### SiCO4 (Cmmm): pressure required for a given density

Objective: a density of 3.932 g/cm³ ± 0.030 g/cm³ for SiCO4 (Cmmm), reached by adjusting the pressure. Method: PBE+D3(BJ), run in Quantum ESPRESSO. No settings other than 0, 2, 4 and 8 GPa can be run.

The initial calculation is made at 0 GPa and returns 3.666 g/cm³.

Status: the value is too low. It is known that pressure raises the density. Setting 4 GPa lies on the side this indicates, and its result is 3.872 g/cm³.

Correct direction, insufficient step. Continuing to 8 GPa gives 4.025 g/cm³.

Outcome: no setting found. The results for the neighbouring settings 4 GPa and 8 GPa enclose the target, 3.932 g/cm³, but each lies outside the tolerance. Of the two, 4 GPa comes closest with 3.872 g/cm³, and interpolating linearly gives the target at roughly 5.6 GPa.